The question is which share of Ti replaced by V gives TiB2 (P6/mmm) a mean nearest-neighbour distance of 1.9374 Å, within 0.0040 Å. Runs at several settings with PBEsol in Quantum ESPRESSO answer it. For reference, the available settings are 0, 33.3, 66.7 and 100 %, and no others.

We begin at 100 %, which gives 1.9074 Å. Since the first run already used the outermost setting and fell short, only one side of the range is left to try. With 66.7 %, the value comes out at 1.9175 Å. A linear estimate from the last two runs puts the target near 1 %. The closest setting that can be used is 0 %, and it gives 1.9485 Å. A linear estimate based on the two most recent runs points to about 24 %. Running at the nearest setting, 33.3 %, gives 1.9292 Å. The search stops here with no setting found. The target of 1.9374 Å falls between the results for the neighbouring settings 0 % and 33.3 %, but both miss the tolerance. The closest result is 1.9292 Å, for 33.3 %. Between them, a straight line reaches the target at about 19 %.